### Screening crystals of three elements for a target estimated Vickers hardness

The goal is an estimated Vickers hardness of 3.1 GPa, with a tolerance of 0.4 GPa. We go through 13 crystals of three elements one at a time and calculate the estimated Vickers hardness with MACE-MPA-0 in MACE.

The following table lists the mean nearest-neighbour distance for each candidate, taken from earlier calculations.

```
candidate  structure  mean nearest-neighbour distance (Å)
Al2SbAs          R3m                                 2.53
SiGeSn2       P2_1/m                                 2.50
B3PN2           Imm2                                 1.68
Al3AsP2        I-4m2                                 2.40
GaIn3As4        Pmm2                                 2.59
AlIn2N3        I-4m2                                 2.05
In6As5N         P31m                                 2.48
Ge3Sn3N8        Imm2                                 2.01
Ga5As4P          R3m                                 2.45
Ga5In3N8          Pm                                 2.00
B3AsP2            Cm                                 1.99
Ga3SbP2         Imm2                                 2.43
Al5SbAs4         R3m                                 2.49
```

The search draws on earlier results for crystals of three elements, which show that a larger mean nearest-neighbour distance mostly comes with a lower estimated Vickers hardness.

The first candidate is Ga3SbP2, with an estimated Vickers hardness of 5.7 GPa.

The result lies above the target. We move to a larger mean nearest-neighbour distance and take GaIn3As4 (2.59 Å), which yields 3.4 GPa.

With 3.4 GPa, GaIn3As4 falls within the tolerance, and the search stops after two runs.